The biaxial strain in the (10-10) plane is adjusted until the mean nearest-neighbour distance of Li2WGeO6 (R-3) lies within 0.0010 Å of 1.9483 Å. Each run uses PET-OMat-S as implemented in UPET 0.3.1. The available runs cover the settings 0, +1.2, +2.4 and +3.6 %. No other setting can be run.

Starting at 0 %, the calculation returns 1.9283 Å. It is known that stretching a crystal usually moves its atoms apart. With the current value too low, this fixes the side on which the next setting lies. The run at +2.4 % gave 1.9441 Å. A linear estimate puts the target at roughly +3.0 %. The nearest setting, +3.6 %, gives 1.9489 Å. With this result, the target of 1.9483 Å is met within the tolerance. The search is complete.